The question addressed here is which biaxial strain in the (001) plane gives ZrHfO4 (P-4m2) a mean nearest-neighbour distance of 2.080 Å, with a tolerance of 0.001 Å. The answer is obtained from SevenNet-0 calculations in SevenNet. Calculations are available only at the following settings: 0, +0.5, +1 and +1.5 %.

The search begins at +0.5 %, where the result is 2.085 Å. With the value too high, the relation that stretching a crystal usually moves its atoms apart determines the side on which to continue. The run at 0 % returns 2.080 Å. This result is within the tolerance, and the search ends after two runs.